For NaCoO2 (R-3m), which share of Co replaced by In brings the lattice parameter a to 2.9934 Å, within 0.0300 Å? We calculate it with PET-OMat-S, using UPET 0.3.1. Only 0, 33.3, 66.7 and 100 % are possible settings for a run here.

The first run, at 33.3 %, gives 3.0434 Å. Too high, and with a single point the direction is unclear. A second run at 66.7 % gives 3.1713 Å. That made it worse. Going the other way, to 0 %, gives 2.9044 Å. 0 % and 33.3 % are neighbouring settings, and the target of 2.9934 Å lies between their results. Neither result is within the tolerance, though. The closer one is 33.3 %, at 3.0434 Å. A straight line between the two results reaches 2.9934 Å at about 21 %.